Tuning the transverse strain of ZnO (zinc blende) by strain along [110] under uniaxial stress

This entry tracks a search for the strain along [110] under uniaxial stress that brings the transverse strain of ZnO (zinc blende) to -1.0 %, within 0.1 %, using rigid-ion Morse calculations in LAMMPS 22 Jul 2025. Bear in mind that we can only look at -2.4, -1.2, +1.2 and +2.4 %, since those are the settings for which runs can be done here.

The search begins at -1.2 %, which gives 0.5 %. The value so far is too high. Since a crystal that is stretched in one direction usually shrinks across it, the next setting to try is +1.2 %, which gives -0.5 %. A straight line through the last two runs reaches the target at about +2.4 %. The nearest available setting is +2.4 %, which gives -1.0 %. This is within the tolerance of the target, so the search stops here after three runs.